Target: mean nearest-neighbour distance of AlN (wurtzite) equal to 1.9182 Å, tolerance 0.0004 Å. Variable: biaxial strain in the (0001) plane. Method: rev-vdW-DF2. Program: CP2K 2026.2. Runs are available only at the following settings: 0, +1.2, +2.4 and +3.6 %.

Starting at +2.4 %, the result is 1.9173 Å.

The current result is too low. It is known that stretching a crystal usually moves its atoms apart. Accordingly, +3.6 % is chosen next. Result: 1.9194 Å. +2.4 % and +3.6 % are neighbouring settings, and the target of 1.9182 Å lies between their results. Neither result is within the tolerance. The closer one is obtained with +2.4 %: 1.9173 Å. Linear interpolation between the two results reaches the target at about +2.9 %.